Which crystal has a substitution energy of −0.5 eV, within 0.1 eV? There are 11 cadmium-doped crystals to choose from. We calculate the substitution energy for one at a time, with PET-OMAD-S in UPET. Start with what is known. Earlier calculations give the following changes in volume per atom for the candidates.

| candidate | crystal structure | defect | change in volume (%) |
|---|---|---|---|
| Ti6AuIr | Pm-3 | Cd-doped, cell of 32 atoms | 0.737 |
| AlCu | R-3m | Cd-doped, cell of 32 atoms | 1.440 |
| In4CuAg | I422 | Cd-doped, cell of 24 atoms | 1.562 |
| GaSb | wurtzite | Cd-doped, cell of 36 atoms | 0.879 |
| Cu2HgSnS4 | I-42m | Cd-doped, cell of 32 atoms | −0.134 |
| Pt3Pb | Cu3Au type | Cd-doped, cell of 32 atoms | −0.854 |
| CuAu | P4/mmm | Cd-doped, cell of 32 atoms | 0.476 |
| Mg2AgPd | Cmmm | Cd-doped, +1.2% biaxial strain in the (110) plane, cell of 32 atoms | 0.548 |
| NaPd3O4 | Pm-3n | Cd-doped, cell of 32 atoms | 1.333 |
| GaIn3N4 | P-43m | Cd-doped, cell of 32 atoms | 2.163 |
| In3Ni2 | P-3m1 | Cd-doped, cell of 30 atoms | −0.192 |

Among cadmium-doped crystals, a larger change in volume per atom mostly goes with a higher substitution energy. This is known from earlier results, and it guides our choice. First we calculate Cd-doped AlCu. This gives 0.7 eV. The result lies above the target. So we turn to Cd-doped CuAu, which has a smaller change in volume per atom of 0.476 %. Its value is 0.1 eV. Fit a straight line to the last two results. The target then lies at a change in volume per atom of roughly −0.488 %. So we take Cd-doped In3Ni2, whose change in volume per atom is −0.192 %. It gives 0.2 eV. The value for Cd-doped In3Ni2 went away from the target. The change in volume per atom is clearly not the only factor. The search continues. We are too high. A crystal with a smaller change in volume per atom should help. Cd-doped Pt3Pb has −0.854 % and gives −0.5 eV. So this is the crystal we wanted. The search took four runs.